Calculations with revTPSS, carried out in VASP for one candidate after another, are used to find which of 13 crystals that contain magnesium has a minimum direct gap of 1.434 eV within 0.090 eV. Geometries were taken from an earlier relaxation with PBE. Already available for all candidates is the mean atomic mass, listed in the following table.

```
candidate    structure  mean atomic mass (u)
Sr2Li2Mg2O5      P-3m1                    29
Mg2TiGeO6           R3                    27
MgZnO2            R-3m                    30
BaMgTi2O6         Pmm2                    35
MgZrAl2O6          R32                    27
Mg3Ga2N4          C2/c                    30
Mg3ZnO4         P4/mmm                    25
Mg3ZnO4          Pm-3m                    25
MgSnP2           I-42d                    51
Mg4CdS5            R3m                    37
MgZnO2            C2/m                    30
MgTiO3            C2/m                    24
KLaMgMoO6        F-43m                    39
```

Earlier results for crystals that contain magnesium show that those with a higher mean atomic mass mostly have a smaller minimum direct gap. This trend guides the choice of candidates.

1. The first candidate is Mg4CdS5, whose minimum direct gap comes out at 2.389 eV.
2. The result lies above the target. The next candidate therefore has a higher mean atomic mass, namely MgSnP2 at 51 u, and gives 1.376 eV.

With this result inside the tolerance, the search among the crystals stops here.